**How the mean nearest-neighbour distance of ZnCu2GeTe4 (I-4) depends on biaxial strain in the (001) plane**

The target is a mean nearest-neighbour distance of 2.589 Å for ZnCu2GeTe4 (I-4), within 0.001 Å. I varied the biaxial strain in the (001) plane and calculated each setting with r2SCAN in the unnamed code. The runs are limited to -1.6, -0.8, 0, +0.8 and +1.6 %.

At 0 %, the first result is 2.580 Å. The current value is too low. The relevant fact here is that stretching a crystal usually moves its atoms apart. Following it, the next setting is +0.8 %. That run gives 2.585 Å. From the last two runs, a linear estimate gives about +1.44 %. The closest available choice is +1.6 %. The result there is 2.591 Å. So there is no setting that works. 2.589 Å lies between what +0.8 % and +1.6 % give, and they are adjacent. Both results are outside the tolerance. Of the two, +1.6 % is closer at 2.591 Å. A straight-line estimate gives about +1.33 % for the target.

For reference, this is the full list of runs in order.

| strain (%) | mean nearest-neighbour distance (Å) |
|---|---|
| 0 | 2.580 |
| 0.8 | 2.585 |
| 1.6 | 2.591 |